## Crystals of two elements screened by mean nearest-neighbour distance

We search 16 crystals of two elements for a crystal whose mean nearest-neighbour distance is 2.5664 Å to within 0.0300 Å. Each candidate is calculated separately with WC, using SIESTA. Each candidate is listed with its mean atomic mass, which is known beforehand.

| candidate | structure | mean atomic mass (u) |
|---|---|---|
| NiB | Cmcm | 34.75 |
| Si5Ge3 | P-43m | 44.79 |
| Mo2C | Pbcn | 67.97 |
| AlCu | P4/nmm | 45.26 |
| CaGa2 | Imma | 59.84 |
| SnSe2 | Fdd2 | 92.22 |
| AlSn | NiAs type | 72.85 |
| SrSn3 | Cu3Au type | 110.94 |
| Cu2F3 | R-3c | 36.82 |
| FeCo3 | Pmmm | 58.16 |
| SnPb | Pmma | 162.95 |
| Au2S | Pn-3m | 142.00 |
| TaAg | CsCl type | 144.41 |
| WSe3 | P6/mmm | 105.19 |
| VN | rock salt | 32.47 |
| HgS | zinc blende | 116.33 |

The choice is guided by earlier results for crystals of two elements, in which a higher mean atomic mass mostly goes with a larger mean nearest-neighbour distance. Starting with VN, we obtain 2.0472 Å. The result lies below the target, so we pick SnSe2, whose mean atomic mass of 92.22 u is higher. Its result is 2.5857 Å. This matches the target of 2.5664 Å within the tolerance, so this crystal is the one we were looking for, found after two runs.